Task: find the biaxial strain in the (10-10) plane at which the volume per atom of Zr2Hf3O10 (R-3m) reaches 11.132 Å³, within 0.020 Å³. Calculations with PBEsol in VASP 6.6.1 answer this. The available settings are 0, +1.5, +3 and +4.5 %, and nothing in between can be run.

A first calculation at 0 % returns 10.662 Å³. Current value: too low. It is known that stretching a crystal usually gives it more volume. Accordingly, +3 % comes next and gives 10.962 Å³. A straight line through the last two runs reaches the target near +4.7 %. The nearest available setting is +4.5 %, which gives 11.118 Å³. Close enough to 11.132 Å³. The search stops after three runs.